The task: find the share of Sc replaced by Ga at which Sc3AlO6 (R3) has a mean nearest-neighbour distance of 1.9542 Å, within 0.0030 Å. We use PW91 in SIESTA for each run. Pick from 0, 33.3, 66.7 and 100 %. Those are the only settings we can run.

First run: at 0 %, we get 1.9902 Å. The first run sat at one end of the settings, and the value was too high. There is nowhere to go but the other way. So the next run uses 33.3 %, which gives 1.9554 Å. This is close enough to the target of 1.9542 Å, and we stop after two runs.